### Finding a given band gap among crystals of four elements

Which of 16 crystals of four elements comes to a band gap of 1.92 eV, give or take 0.10 eV? To find out, TPSS calculations in VASP 6.6.1 are run for one candidate at a time. The geometries are taken from an earlier relaxation carried out with PBE. Already known for all of them, the mean atomic mass is shown in the following table.

| candidate | structure | mean atomic mass (u) |
|---|---|---|
| TiSnPb2O6 | Pmm2 | 67.70 |
| Mg5TeSe3S | Imm2 | 51.81 |
| NaLaZr2O6 | Imm2 | 44.03 |
| Ba2HfTiO6 | Fm-3m | 59.70 |
| La2AlBiO6 | P-6m2 | 60.98 |
| Li2TaSbO6 | R3 | 41.26 |
| Li2TaNbSe6 | R3 | 76.16 |
| Li2In3Sn2Pb | Pmmm | 100.37 |
| MgCdSeS | Pmm2 | 61.94 |
| Sr2MgMoO6 | I4/m | 39.15 |
| ZrTa4WC6 | P3m1 | 89.24 |
| Mn6GaInC2 | P4/mmm | 53.82 |
| TiTa4WC6 | P3m1 | 85.63 |
| TiMoCN | R3m | 42.46 |
| Sr2CuWO6 | I4/m | 51.86 |
| Ga3In3Te5Se | Pm | 105.88 |

For crystals of four elements, earlier calculations indicate that where the mean atomic mass is higher, the band gap is mostly smaller. This trend steers the search. Starting with Ga3In3Te5Se, the calculation gives 0.00 eV. The value is too low, which points to a lower mean atomic mass. The next choice, TiSnPb2O6 at 67.70 u, yields 2.00 eV. This result lies within the tolerance, and the crystal is the one sought.